The aim here is to find the share of Hf replaced by Zr at which Hf3TiS8 (single layer) has a mean nearest-neighbour distance of 2.478 Å, give or take 0.001 Å. Each run uses PBEsol in VASP. The available settings are limited to 0, 33.3, 66.7 and 100 %.

First up is 33.3 %, giving 2.471 Å. The value is too low so far. One run is not enough to tell which direction helps, so we try 66.7 % next, which gives 2.472 Å. Since the last step helped but fell short, we continue to 100 %. The result is 2.478 Å. Close enough to 2.478 Å, so no further runs are needed.